Screening crystals of three elements by mean nearest-neighbour distance

Target: a mean nearest-neighbour distance of 2.5754 Å, within 0.0400 Å. The candidates are 11 crystals of three elements. Their mean nearest-neighbour distance is calculated one by one with SevenNet-0 in SevenNet. For all candidates, the mean atomic mass is known in advance. The values follow.

```
candidate	structure	mean atomic mass (u)
Cd4TeSe3	P3m1	101.77
Pb4SeS3	Pmmm	125.49
BaZr3O6	P4/mmm	50.70
Ba4HfO6	R-3c	74.89
SiGeO4	P-6m2	27.45
Hf3NbO8	Amm2	63.03
Li2GaIr	F-43m	68.96
PbZrO3	Pnma	69.28
ScPO4	I4_1/amd	23.32
Fe2Ni5Cu	Pmmm	58.59
Ga2BiAs	P-4m2	105.84
```

Among crystals of three elements, a higher mean atomic mass mostly goes with a larger mean nearest-neighbour distance. Earlier results show this. The choice of candidate follows from it.

First candidate: BaZr3O6. The calculation gives 2.2356 Å. The result is too low. Next comes Ba4HfO6, with a higher mean atomic mass of 74.89 u. Its value is 2.3735 Å. A straight line through the last two results puts the target at a mean atomic mass of about 110.31 u. Of the remaining candidates, Ga2BiAs comes nearest, at 105.84 u. It gives 2.5882 Å. The match is found. The search ends here, after three runs.